Here we search for the strain along [100] under uniaxial stress at which the transverse strain of LiAg3Br2Cl2 (P4mm) equals -0.826 % to within 0.090 %, using GFN1-xTB in tblite 0.8.0. The workflow supports runs at -2, -1, +1 and +2 % and at no other settings.

Our first run is at +1 % and gives -0.440 %.

So far the result is too high. We know that a crystal that is stretched in one direction usually shrinks across it, and that points the search toward +2 %. The run with +2 % gave -0.882 %.

With that, the result is within the tolerance and the search is done.

An interpolation between the runs suggests that exactly -0.826 % corresponds to about +1.87 %.